Setting the biaxial strain in the (001) plane to get the target mean nearest-neighbour distance for Na2S (antifluorite)

To see where the mean nearest-neighbour distance of Na2S (antifluorite) comes to 2.787 Å within 0.002 Å, I varied the biaxial strain in the (001) plane and calculated each case with r2SCAN in VASP. The settings available to me are -1.6, -0.8, 0, +0.8 and +1.6 %, and nothing in between.

My first run, at +1.6 %, gave 2.829 Å.

The last result was too high, and since stretching a crystal usually moves its atoms apart, +0.8 % was the sensible next setting. That run gave 2.818 Å.

The last two runs, joined by a straight line, point to about -1.45 %. I went with -1.6 %, the closest I could do, which gave 2.788 Å.

This is close enough to 2.787 Å, and the search ended with that run.